Using UPET at the PET-OMat-S+D3(BJ) level, we search for the biaxial strain in the (0001) plane at which Cs6Cl4O (R-3c) attains a density of 3.744 g/cm³, to within 0.010 g/cm³. The settings considered here are limited to -2, -1, 0, +1 and +2 %.

At 0 %, the first run returns 3.719 g/cm³.

The present value is too low. Because stretching a crystal usually lowers its density, the appropriate next setting is -1 %, and this yields 3.771 g/cm³. The target of 3.744 g/cm³ lies between the results for the adjacent settings -1 % and 0 %, yet neither falls within the tolerance. The closer of the two is 0 %, at 3.719 g/cm³, and linear interpolation places the target at approximately -0.5 %.